Using GPAW with HSE06@PBE, candidates among 10 crystals that contain bismuth are calculated one by one until one has a band gap of 1.276 eV, within 0.060 eV. The crystal structures were relaxed beforehand with PBEsol.

For each candidate the table gives the mean atomic mass, which is known beforehand.

| candidate | structure | mean atomic mass (u) |
|---|---|---|
| Li2TlBiCl6 | Fm-3m | 64.0 |
| SrCdBiF | P4/nmm | 107.0 |
| Bi2TeO6 | Cmce | 71.3 |
| AgBiS2 | R-3m | 95.2 |
| CsKAgBiI6 | F-43m | 125.0 |
| Pb2Bi2Te5 | Cm | 163.4 |
| LaAl2BiO6 | R32 | 49.8 |
| Ga2BiN3 | Cm | 65.1 |
| BiSbO4 | P2_1/c | 65.8 |
| LiBiO3 | R-3c | 52.8 |

Choice of candidate uses a trend from earlier results: among crystals that contain bismuth, those with a higher mean atomic mass mostly have a smaller band gap.

1. Beginning with Bi2TeO6 gives 2.550 eV.
2. The result is above target. Next comes CsKAgBiI6, whose mean atomic mass is higher at 125.0 u, and it gives 1.302 eV.

This is the crystal that was looked for, so the search stops here.